**A search among crystals that contain selenium for a chosen band gap**

This search aimed to find, among 14 crystals that contain selenium, one whose band gap came within 0.100 eV of 1.577 eV. Each candidate was calculated in turn with GLLB-SC using GPAW. The structures used here had previously been relaxed with r2SCAN. The mean atomic mass of each candidate was already known and is listed in the following table.

| candidate | structure | mean atomic mass (u) |
|---|---|---|
| Hg2PbTe2Se | Imm2 | 157 |
| Cd4Te2SeS | P-42m | 102 |
| ZnSe | P3m1 | 72 |
| MgZn5Se2S4 | P3m1 | 53 |
| MgSe | wurtzite | 52 |
| Ba2GeTeSe2S | Pm | 95 |
| Sc2GaInSe6 | R3 | 75 |
| Mg4Te3Se | I-42m | 70 |
| Cd6TeSe5 | Cm | 100 |
| Sn4Pb2Se5S | Cm | 110 |
| ZnCd2Se3 | I-4m2 | 88 |
| BeCdSeS | Pmm2 | 58 |
| Sn4TeSeS6 | C2 | 73 |
| Pb2SeS | R-3m | 131 |

Earlier results for crystals that contain selenium showed that those with a higher mean atomic mass mostly had a smaller band gap, and this guided the choice of candidates.

1. The first candidate was Mg4Te3Se, whose band gap came out as 4.321 eV.
2. The result was too high. A candidate with a higher mean atomic mass was therefore chosen, Pb2SeS at 131 u, and it gave 1.067 eV.
3. The last two results, joined by a straight line, pointed to a mean atomic mass of about 121 u. The nearest remaining candidate, Sn4Pb2Se5S with 110 u, gave 0.353 eV.
4. The result for Sn4Pb2Se5S moved away from the target, against the rule of thumb, which showed that the mean atomic mass was not all that mattered. The search was continued. Since the result was too low, the next candidate was chosen with a lower mean atomic mass. This was ZnCd2Se3 (88 u), which gave 1.528 eV.

This was the crystal that had been sought, and the search ended there.